Using GPAW at the HSE06@PBE level, we searched for the strain along [100] under uniaxial stress giving AlGa2InAs4 (P-4m2) a minimum direct gap of 1.09 eV, within 0.01 eV. Before the calculations, the structures were relaxed using PBEsol. The settings open to us are limited to -3.6, -2.4, -1.2 and 0 %.

Starting at -1.2 %, we obtain 1.14 eV. The value is above the target. With only one point the direction is unclear, so a second run at -3.6 % was made, giving 1.02 eV. Drawing a straight line through the last two results suggests about -2.2 %. The nearest setting we can use is -2.4 %, giving 1.09 eV. Close enough to 1.09 eV, so the search is complete.